The task is to find the strain along [100] under uniaxial stress at which W4Se7S (Cm) has a volume per atom of 18.791 Å³, to within 0.030 Å³. The answer is sought through GFN1-xTB calculations in tblite. The settings open to calculation are restricted to -1.5, 0, +1.5 and +3 %.

At 0 %, the starting point, the result is 18.590 Å³. It is known that stretching a crystal usually gives it more volume. With the current value too low, the appropriate next setting is therefore +1.5 %, giving 18.804 Å³. This falls within the tolerance of the target, so the search ends. Exactly 18.791 Å³ would correspond, on interpolation between the runs, to about +1.41 %.